The Young's modulus of crystals that contain indium: a search for a target value

Among 9 crystals that contain indium, we look for a Young's modulus of 238.6 GPa. Anything within 7.0 GPa will do. The Young's modulus comes from r2SCAN calculations in the unnamed plane-wave code, done for one candidate after another.

The table below lists the formation energy for each candidate. These values come from earlier calculations.

```
candidate,formation energy (eV/atom)
AlGaIn2O6 (R3),-2.2216
AlGa2In3N6 (P3m1),-0.4366
ThIn4C4 (I4/m),0.5825
In4As3P (Amm2),-0.3826
ScAlGaInO6 (R3),-2.6965
ScAl2In3N6 (P31m),-0.8368
In2TeSe (P4/mmm),-0.4454
Al2GaInSb4 (P-4m2),-0.2447
InPd (CsCl type),-0.5710
```

For crystals that contain indium, past results show a trend. When the formation energy is higher, the Young's modulus is mostly lower. We let this guide the search.

Our first calculation is for ScAl2In3N6. It gives 181.8 GPa.

Since the value is too low, a crystal with a lower formation energy is chosen next. This is AlGaIn2O6, with -2.2216 eV/atom, and it gives 240.4 GPa.

This crystal meets the target, 238.6 GPa, and we stop after two runs.